InTlAsBr (Fmmm): volume per atom as controlled by biaxial strain in the (001) plane

Using PET-MAD-S 1.6 in UPET, the biaxial strain in the (001) plane was adjusted from run to run to bring the volume per atom of InTlAsBr (Fmmm) to 30.2 Å³, within 0.1 Å³. The available settings are limited to -1.5, 0, +1.5 and +3 %.

The search begins at 0 %, which yields 29.7 Å³. It is known that stretching a crystal usually gives it more volume. As the value at this point was too low, +1.5 % was chosen next and returned 30.3 Å³.

That lies close enough to 30.2 Å³, and the search stops after two runs. By interpolation, the value of exactly 30.2 Å³ corresponds to roughly +1.25 %.